Searching crystals that contain magnesium for a crystal with a given transverse speed of sound

For 13 crystals that contain magnesium, the transverse speed of sound is calculated with r2SCAN in the unnamed plane-wave code, candidate by candidate, until one reaches 2.156 km/s within 0.100 km/s. The mean atomic mass of each candidate is already known and is listed below.

```
candidate	mean atomic mass (u)
Mg2SnO4 (spinel)	33
MgCdHgSe3 (P3m1)	96
MgGaInSe4 (R3m)	75
MgZnHgTe3 (P3m1)	112
Mg4SiGeO8 (F-43m)	23
Mg2SiSnO6 (R3)	29
Mg2Cd3Se5 (I-4m2)	78
MgCdO2 (P3m1)	42
MgZnSe2 (P3m1)	62
Mg2ZnCdO4 (P4/mmm)	36
MgRh2O4 (spinel)	42
NaMgF3 (cubic perovskite)	21
Mg3Sb2 (P-3m1)	63
```

Among crystals that contain magnesium, a higher mean atomic mass mostly goes with a lower transverse speed of sound, according to earlier results. This guides the choice of candidates.

The first run, for MgCdHgSe3, yields a transverse speed of sound of 1.648 km/s.

The result is too low, so the next candidate has a lower mean atomic mass: Mg2Cd3Se5, with 78 u. It gives 1.858 km/s.

With the value too low, MgGaInSe4 follows, with a lower mean atomic mass of 75 u. It yields 1.921 km/s.

Since the value is below the target, a crystal with a lower mean atomic mass is chosen next. This is Mg3Sb2, at 63 u, and it gives 2.183 km/s.

This crystal is the one that was looked for, and the search ends after four runs.